# Determination of the strain along [010] under uniaxial stress at which HfTiCN (Cm) attains a specified uniaxial stress

This record addresses the following question: at which strain along [010] under uniaxial stress does the uniaxial stress of HfTiCN (Cm) reach −6.407 GPa, within 0.600 GPa? The answer is determined by calculations with PET-OMAD-S in UPET. Calculations are available only at the following settings: -1.5, -0.75, +0.75 and +1.5 %.

The run at +0.75 %, the first of the series, gives 2.937 GPa. As more stretching needs more tensile stress, and the value obtained so far was too high, the search continued with −0.75 %. The result was −3.052 GPa. A straight line through the last two runs reaches the target at about −1.59 %. The nearest available setting is −1.5 %, which gives −6.283 GPa. This is within the tolerance, and the search ends here.